### Finding the right pressure for a chosen lattice parameter c in HCl (I4mm)

The goal is a lattice parameter c of 4.956 Å for HCl (I4mm), give or take 0.020 Å. The question is what pressure gets there. We use rev-vdW-DF2 calculations in VASP 6.6.1 to find out. Runs were possible at a fixed set of settings only. These were 0, 1, 2, 3 and 4 GPa.

The search begins at 0 GPa, with a result of 5.229 Å. It is known that pressure usually shortens the lattice parameters. With the value too high, the search turns to 1 GPa. The result there is 5.066 Å. Fitting a straight line to the last two runs gives about 1.7 GPa. So the next run is at 2 GPa. It gives 4.965 Å. The value is within the tolerance. No further runs are needed.

For reference, the table shows each run from the search above, in the order they were made.

| pressure (GPa) | c (Å) |
|---|---|
| 0 | 5.229 |
| 1 | 5.066 |
| 2 | 4.965 |